Finding the pressure at which Al2Cu9Ru (P-3m1) reaches a target mean nearest-neighbour distance

At which pressure does the mean nearest-neighbour distance of Al2Cu9Ru (P-3m1) reach 2.475 Å, within 0.003 Å? We answer this with SevenNet-0 calculations in SevenNet 0.13.0. The choice is limited to 0, 2.5, 5, 7.5 and 10 GPa. A run at a setting in between is not possible.

We begin with 0 GPa and obtain 2.503 Å.
The last run gives a value that is too high. The next setting follows from the fact that pressure usually brings the atoms closer together. It is 5 GPa, and it gives 2.475 Å.
The value matches 2.475 Å within the tolerance, and no further run is needed.